**Which biaxial strain in the (001) plane gives FeCo3Pt4 (P-4m2) the density we want**

This search looks for the biaxial strain in the (001) plane that gives FeCo3Pt4 (P-4m2) a density of 15.46 g/cm³, within 0.01 g/cm³. All runs use MACE-MPA-0 in MACE 0.3.16. Only a fixed set of settings is available for runs, namely -0.75, 0, +0.75 and +1.5 %.

We start at 0 % and get 15.36 g/cm³. We know that stretching a crystal usually lowers its density. With the current value too low, that points toward -0.75 %, which comes out at 15.46 g/cm³. This falls inside the tolerance, so the search is finished.